Band gap across crystals of space group I-4 and choice of a crystal with the wanted value

The aim is to identify, among 13 crystals of space group I-4, one with a band gap of 1.076 eV (within 0.100 eV), calculating candidates one after another with PBE in VASP.

The volume per atom of each candidate, known from earlier calculations, is listed in the following table.

| candidate | volume per atom (Å³) |
|---|---|
| LiMnPO4 | 12.9 |
| Si9Sn | 21.7 |
| BaSrCuWO6 | 13.4 |
| HfAg2PbSe4 | 30.8 |
| Al2CdS4 | 23.3 |
| AlInCdTe4 | 35.2 |
| HfTiGe2O8 | 10.2 |
| AgGe2BiP4 | 24.0 |
| NaLiB2O4 | 8.1 |
| Cu2ZnSnSe4 | 24.0 |
| ScTaSi2O8 | 9.6 |
| ZrZnCu2S4 | 20.3 |
| MgHfCu2Te4 | 30.5 |

Among crystals of space group I-4, a larger volume per atom has mostly gone with a smaller band gap in earlier results, and the choice of candidates follows this trend. Calculation starts with AgGe2BiP4, which gives 0.000 eV. Since the value is below the target, the next choice is Si9Sn, whose volume per atom is smaller at 21.7 Å³. The result is 0.618 eV. The linear estimate based on the last two results is a volume per atom of about 20.0 Å³. Of the candidates not yet calculated, ZrZnCu2S4 (20.3 Å³) lies nearest and yields 1.084 eV. This crystal is therefore the one sought, and the search ends here.